Which of the crystals of three elements has the wanted band gap

Which of 9 crystals of three elements has a band gap of 5.145 eV, within 0.200 eV? We calculate the band gap for one candidate at a time with HSE06 in VASP 6.6.1. Before these calculations, each structure was relaxed with PBEsol. We already have the mean atomic mass for all candidates. The table lists it.

| candidate | mean atomic mass (u) |
|---|---|
| RbAgI2 (P-3m1) | 111.8 |
| In3Sb2P (P3m1) | 103.2 |
| ScBiO3 (P3m1) | 60.4 |
| LiGaO2 (I4_1/amd) | 27.2 |
| ScAl5N6 (P3m1) | 22.0 |
| TaPO5 (C2/m) | 41.7 |
| Cd2AsCl (R3m) | 83.8 |
| SrZrO3 (P6_3/mmc) | 45.4 |
| TaCu3Se4 (P-43m) | 85.9 |

In crystals of three elements, a higher mean atomic mass tends to come with a smaller band gap. Earlier results show this, and it steers the next pick.

1. The first candidate is In3Sb2P. Its band gap comes out as 0.000 eV.
2. That is too low. So we take a crystal with a lower mean atomic mass: LiGaO2, at 27.2 u. It gives 5.212 eV.

The target was 5.145 eV, and this crystal meets it. We stop after two runs.